## A search among crystals of four elements for a wanted value of bulk modulus

The question is which of 10 crystals of four elements has a bulk modulus of 165.6 GPa, within 6.0 GPa. The bulk modulus was calculated for one candidate at a time, with PBEsol in VASP 6.6.1.

From earlier calculations, the formation energy is already available for all candidates:

| candidate | structure | formation energy (eV/atom) |
|---|---|---|
| Zn2AgBO4 | I-42m | -1.527 |
| SiGeSn2O8 | Immm | -1.950 |
| Ga2CuSbS2 | I-4m2 | -0.333 |
| Sc2Ga2InN5 | C2/m | -0.824 |
| ZnSiSbP | I2_12_12_1 | -0.056 |
| GaAg2BiO4 | P-3m1 | -0.904 |
| Al2GaCu3O6 | C2/m | -1.901 |
| GaIn4As4P | I-4m2 | -0.206 |
| YSc2AlN4 | R-3m | -1.743 |
| NaSbTeSe | R3m | -0.535 |

For crystals of four elements, previous results indicate that the formation energy and the bulk modulus tend to move in opposite directions: where the formation energy is higher, the bulk modulus is mostly lower. This informs the order of candidates.

For the first candidate, NaSbTeSe, the bulk modulus comes out as 34.9 GPa.

Too low, so Al2GaCu3O6 was next, as its formation energy of -1.901 eV/atom is lower. The result was 176.9 GPa.

Draw a straight line through the last two points. It reaches the target at a formation energy of roughly -1.792 eV/atom. YSc2AlN4, at -1.743 eV/atom, is the closest match left. It gives 205.2 GPa.

The rule of thumb failed for YSc2AlN4, whose result lies further from the target. Clearly the formation energy is not the only influence. Since the result is above the target, I chose a crystal with a higher formation energy, namely Zn2AgBO4 (-1.527 eV/atom), which gave 162.8 GPa.

This crystal is therefore the one that was sought.